# TaCuAg2Te4 (P-42m): steering its refractive index with the pressure

The task is to find the pressure at which TaCuAg2Te4 (P-42m) has a refractive index of 2.807, within 0.020. Calculations with r2SCAN, run in the unnamed plane-wave code, provide the answer. The available runs cover 0, 1.5, 3 and 6 GPa and nothing in between.

The first run, at 0 GPa, gives 2.648.
With the first run at an extreme setting already falling short, the search can move in one direction only. It continues with 3 GPa and obtains 2.847.
Since the target falls between the values at 0 GPa and 3 GPa, we try 1.5 GPa, which sits between them, and get 2.751.
The search ends without a match. The target, 2.807, falls between the results for 1.5 GPa and 3 GPa, two adjacent settings, yet both miss it by more than the tolerance. The nearest result is 2.847, from 3 GPa. Drawing a straight line between the two results puts the target at roughly 2.4 GPa.

For reference, the runs appear below in the sequence in which they were made.

```
pressure (GPa)  long-wavelength refractive index
0                                          2.648
3                                          2.847
1.5                                        2.751
```